The target is a density of 12.527 g/cm³ for AuRhPb4 (I422), within 0.020 g/cm³. The setting to vary is biaxial strain in the (001) plane. Each run uses PET-OMat-S in UPET. The settings at which a calculation may be performed are restricted to -1, 0, +1 and +2 %.

The first run is at 0 %. It gives 12.655 g/cm³. So far the result was too high. It is known that stretching a crystal usually lowers its density. That pointed to +2 % as the next setting. The run gave 12.395 g/cm³. A straight line through the last two runs reaches the target at about +1.0 %. The nearest available setting is +1 %. It gives 12.529 g/cm³. This result is within the tolerance. In total the search used three runs.